Our task is to find the pressure at which CoNiRu2Si8 (R3m) has a volume per atom of 13.234 Å³, within 0.040 Å³. We shall do this by running PBE calculations in VASP 6.6.1. Only the following settings are available for the runs: 0, 4, 8 and 12 GPa.

The first run, at 0 GPa, gives 14.088 Å³.

At the moment the value is too high. It helps to recall that pressure lowers the volume per atom. Following this, we choose 8 GPa, and the result is 13.478 Å³.

A linear estimate from the last two runs points to about 11.2 GPa. The nearest setting we can use is 12 GPa, and it gives 13.226 Å³.

That is close enough to the target of 13.234 Å³, and we can stop.